# Determination of the biaxial strain in the (110) plane at which TiRu (CsCl type) reaches a specified in-plane stress

The question addressed here is what biaxial strain in the (110) plane gives TiRu (CsCl type) an in-plane stress of -5.01 GPa, within 0.70 GPa. It is answered by a sequence of PBE calculations in CP2K. Calculations are available only at the following settings: -1.6, -0.8, +0.8 and +1.6 %.

The search begins at +0.8 %, where the result is 2.78 GPa. So far the result is too high. It is known that more stretching needs more tensile stress. The search therefore moves to -0.8 %, which yields -3.12 GPa. The straight line defined by the last two runs meets the target at approximately -1.31 %. The next run is therefore made at -1.6 %, the nearest available setting, giving -6.52 GPa. The search ends without a setting that satisfies the tolerance. The results for -1.6 % and -0.8 %, which are adjacent among the available settings, bracket the target of -5.01 GPa, yet both fall outside the tolerance. The nearest result is -6.52 GPa, at -1.6 %. A straight line between the two points meets the target at approximately -1.24 %.